Our target is a mean nearest-neighbour distance of 2.8075 Å for Mg3Sb2 (P-3m1), with a tolerance of 0.0020 Å. The setting we vary is the pressure, and each run uses LDA in GPAW 26.7.0. Calculations are available only at the following settings: 0, 1, 2 and 3 GPa.

The first run, at 1 GPa, gives 2.8220 Å. So far the result is too high, and pressure usually brings the atoms closer together. The search therefore moves to 2 GPa, on the side that corrects this, and obtains 2.8070 Å. With that, the target is reached within the tolerance and the workflow stops. If one interpolates between the runs, 2.8075 Å itself falls at about 1.97 GPa.